I wanted to find the pressure at which Cs2PbCl6 (Fm-3m) has a band gap of 1.12 eV, give or take 0.03 eV, and used PBEsol in Elk to get there. All geometries had been relaxed with PBE before I ran these calculations. Runs are only possible at 0, 1.5, 3 and 6 GPa, so I'll stick to those.

My first run was at 3 GPa, which gives 0.98 eV.

This is below the target, but one run isn't enough to know where to go, so the second run was at 1.5 GPa, giving 1.12 eV.

That meets the target within the tolerance, after two runs.